The question was at which strain along [010] under uniaxial stress the transverse strain of Ni3Sn4 (C2/m) reached 0.27 %, within 0.03 %. I answered it with calculations using PET-MAD-S 1.6 in UPET. Runs were possible at -1, -0.5, +0.5 and +1 % and at no other settings.

Starting at +1 %, I got -0.32 %.

The result so far was too low, and a crystal that is stretched in one direction usually shrinks across it. That pointed to -0.5 % as the next setting, which gave 0.17 %.

The last two runs, joined by a straight line, pointed to about -0.81 %. The closest setting I could use was -1 %, and it gave 0.34 %.

The search ended without a match. 0.27 % lay between the results for the neighbouring settings -1 % and -0.5 %, yet both missed it by more than the tolerance. I reported -1 %, which gave 0.34 %, as the closest. Linear interpolation between the two put the target at roughly -0.79 %.

For reference, these were all the runs, in the order they were done:

```
strain (%)	transverse strain (%)
1	-0.32
-0.5	0.17
-1	0.34
```